The aim of this search is a band gap of 3.253 eV within 0.100 eV among 10 crystals of space group R-3m. The band gap of each candidate was calculated individually with HSE03 in the unnamed code. Before these calculations, I relaxed all structures with PBE.

For all candidates, the mean atomic mass is known beforehand. The values are listed below.

\begin{tabular}{lr}
\hline
candidate & mean atomic mass (u) \\
\hline
ZrSn3S8 & 59 \\
Li2MgMn3O8 & 24 \\
MnO & 35 \\
Na2MgMn3O8 & 26 \\
TlBiTe2 & 167 \\
Li2Mn3CdO8 & 30 \\
Cs4TiGeCl12 & 60 \\
Zr2Ta3N5 & 80 \\
GaInN2 & 53 \\
MgZn3O4 & 36 \\
\hline
\end{tabular}

I picked the next candidate using a trend seen in earlier results for crystals of space group R-3m, where those with a higher mean atomic mass mostly have a smaller band gap. The band gap of MnO, the first candidate, is 2.660 eV. Because this is too low, I picked Li2MgMn3O8 next, with a lower mean atomic mass (24 u). The calculation yields 3.272 eV. That is within the tolerance of the target, and I stopped the search at this crystal.